**Finding the share of As replaced by P that gave TaAs2 (C2/m) a set lattice parameter c**

Aim of this series: the share of As replaced by P giving TaAs2 (C2/m) a lattice parameter c of 7.7369 Å within 0.0010 Å, found from runs with PBEsol in GPAW. The runs were limited to 0, 4.17, 8.33 and 12.5 %. No other settings were possible.

Started at 4.17 %. Result: 7.7454 Å. Since the value was too high and one run gave no direction, the next run was placed at 8.33 %. Result: 7.7370 Å. This result was close enough to the target of 7.7369 Å, within the tolerance, and the search was finished.